The target is a density of 15.01 g/cm³ for Nb (Fd-3m). A deviation of up to 0.40 g/cm³ is acceptable. We change the share of Nb replaced by Ta and calculate with r2SCAN in the unnamed plane-wave code. Only the following settings can be chosen for a run: 0, 16.7, 50, 83.3 and 100 %.

At 16.7 %, the first calculation yields 9.59 g/cm³.

The value falls short of the target. To learn which way to go, we need another point. At 83.3 % we obtain 14.88 g/cm³. We have hit the target within the tolerance. The search is over.